**Finding a crystal with a set Debye temperature among crystals that contain oxygen**

Target: a Debye temperature of 373.38 K, within 10.00 K. Candidates: 9 crystals that contain oxygen. Each is calculated in turn with r2SCAN+D3(BJ) in the unnamed plane-wave code. For each candidate, the mean atomic mass is already known. It is given below.

```
candidate   structure  mean atomic mass (u)
La2ReO5          P4/n                  68.0
LuInCu2O4       P-3m1                  60.1
Ba2TiSiO6       Fm-3m                  44.7
NaTaO3            R-3                  50.4
NaNbO3            R-3                  32.8
ScInCu2O4       P-3m1                  43.9
ScZnGaO4         Imma                  34.9
BaSrHfTiO6       Pmm2                  54.7
Al2O3             R-3                  20.4
```

Earlier results for crystals that contain oxygen show a trend. Those with a higher mean atomic mass mostly have a lower Debye temperature. This guides the choice of candidates. The search starts with ScInCu2O4. The calculated Debye temperature is 399.00 K. The last result is too high. A crystal with a higher mean atomic mass is next. This is Ba2TiSiO6, with a mean atomic mass of 44.7 u. It gives 658.46 K. The step to Ba2TiSiO6 went the wrong way. The mean atomic mass is therefore not the only factor. Since the value is too high, La2ReO5 follows. Its mean atomic mass of 68.0 u is higher. The calculation gives 375.95 K. This crystal is the one sought. The search ends after three runs.